# Screening crystals that contain gallium for a crystal with a given band gap

Among 12 crystals that contain gallium, we look for one with a band gap of 2.71 eV, to within 0.08 eV. Calculations use GLLB-SC in GPAW 26.7.0, one candidate per run. These calculations start from structures that had already been relaxed with r2SCAN.

The table below gives the known mean atomic mass of every candidate.

\begin{tabular}{lrr}
\hline
candidate & structure & mean atomic mass (u) \\
\hline
Ga7BP8 & Pm & 46.7 \\
GaP & wurtzite & 50.3 \\
Sc5GaN6 & Amm2 & 31.5 \\
Al2GaSb3 & I-4m2 & 81.5 \\
Al3GaSb2As2 & Pm & 68.0 \\
Al2GaN3 & I4/mmm & 27.6 \\
GaInS3 & R3c & 56.1 \\
Al2GaP3 & P3m1 & 36.1 \\
Ga2InAs3 & Cmc2\_1 & 79.8 \\
Ga2Se3 & Pnma & 75.3 \\
AlGa2In3P6 & Pm & 58.1 \\
AlGa3Sb4 & P3m1 & 90.4 \\
\hline
\end{tabular}

For crystals that contain gallium, earlier results show that the band gap is mostly smaller where the mean atomic mass is higher. We let this guide the search.

1. First up is AlGa2In3P6, which gives 2.08 eV.
2. The result is below the target, which points to a crystal with a lower mean atomic mass. For Ga7BP8, with a mean atomic mass of 46.7 u, the value obtained is 1.75 eV.
3. With Ga7BP8, the value moved the wrong way despite the guide, which shows that the mean atomic mass does not decide everything. We carry on. Because the result is too low, Al2GaN3 is calculated next. Its mean atomic mass of 27.6 u is lower, and it yields 4.50 eV.
4. From the last two results, a linear estimate places the target at a mean atomic mass of about 40.0 u. Among the candidates left, Al2GaP3 with 36.1 u is nearest. It gives 2.68 eV.

The result is close enough to 2.71 eV, so we have found the crystal we were after.